The question is which of 10 crystals that contain gallium has a maximum zone-centre phonon frequency without LO shift within 20.0 cm⁻¹ of 430.0 cm⁻¹. Calculations with PBE in CP2K are made for one candidate after another. The bulk modulus of each candidate is known from earlier calculations. The following table lists these values.

| candidate | bulk modulus (GPa) |
|---|---|
| GaInAsN (Pmm2) | 80.54 |
| GaInHgTe4 (I-4) | 24.17 |
| YGa2InN4 (P-42m) | 133.40 |
| LuGaIn2O6 (P-6m2) | 148.49 |
| AlGaPN (Pmm2) | 111.80 |
| AlGaInP3 (Imm2) | 71.51 |
| GaTlAsP (R3m) | 52.04 |
| GaPb4 (I4/mmm) | 39.07 |
| VGaC2 (R3m) | 162.47 |
| AlGaPN (P3m1) | 108.73 |

For crystals that contain gallium, earlier results link bulk modulus and maximum zone-centre phonon frequency without LO shift. Those with a higher bulk modulus mostly have a higher maximum zone-centre phonon frequency without LO shift. This relation guides the choice.

The first candidate is AlGaPN (Pmm2). Its maximum zone-centre phonon frequency without LO shift comes out as 547.0 cm⁻¹. The result is above the target. The next candidate, GaInAsN, has a lower bulk modulus of 80.54 GPa and gives 430.5 cm⁻¹. This value is within the tolerance. The search thus ends after two runs with this crystal.